In this example we search 14 crystals that contain caesium for a band gap of 3.95 eV, allowing 0.20 eV, and we calculate the band gap of one candidate at a time with PBE+D3(BJ) in CP2K. The starting point for these calculations was a set of structures already relaxed with PBEsol. The mean atomic mass of each candidate is known beforehand and is listed below.

| candidate | structure | mean atomic mass (u) |
|---|---|---|
| CsCSN | Pnma | 47.75 |
| Cs2SnCl6 | Fm-3m | 66.36 |
| Cs2LiGaI6 | P4/mmm | 110.39 |
| CsLaS2 | R-3m | 83.98 |
| Cs2AuSbCl6 | P4/mmm | 79.72 |
| Cs2PbCl6 | Fm-3m | 76.19 |
| Cs2NaInI6 | P4/mmm | 116.50 |
| Cs2CdTe2O6 | R-3m | 66.31 |
| Cs3La2LuS6 | C2/m | 86.99 |
| CsTeCN | Pnma | 71.63 |
| Cs2GeCS | P-6m2 | 76.50 |
| CsLuS2 | R-3m | 93.00 |
| Cs4SnPbCl12 | P4/mmm | 71.28 |
| CsGaTe2 | C2/c | 114.46 |

Among crystals that contain caesium, a higher mean atomic mass has mostly gone together with a smaller band gap in earlier results. We use this trend to decide which candidate to try next.

Our first choice is CsTeCN, for which we obtain 3.04 eV.

Since the value is too low, the search turns to a lower mean atomic mass, choosing Cs2CdTe2O6 (66.31 u). It gives 3.53 eV.

As the last result is too low, we pick CsCSN, whose mean atomic mass of 47.75 u is lower, and find 4.25 eV.

So the search comes to an end without finding the crystal. If the guiding rule holds, its mean atomic mass ought to lie between 47.75 u and 66.31 u, and the results gathered so far agree with that, but no candidate we have not yet tried has a mean atomic mass in this range. The closest value we obtained was 4.25 eV, for CsCSN.